**Volume per atom of W2C (CdI2 type) as a function of biaxial strain in the (0001) plane**

The target is a volume per atom of 12.22 Å³ for W2C (CdI2 type), to within 0.02 Å³. The setting varied is biaxial strain in the (0001) plane, and each run uses PBEsol in the unnamed plane-wave code. Of all possible settings, only -1.6, -0.8, 0, +0.8 and +1.6 % are covered by calculations.

At 0 %, the starting point, the result is 12.33 Å³.

Given that stretching a crystal usually gives it more volume, and that the present result is too high, the search continues with -0.8 %. The value there is 12.23 Å³.

With that, the result lies within the tolerance, and the search stops after two runs.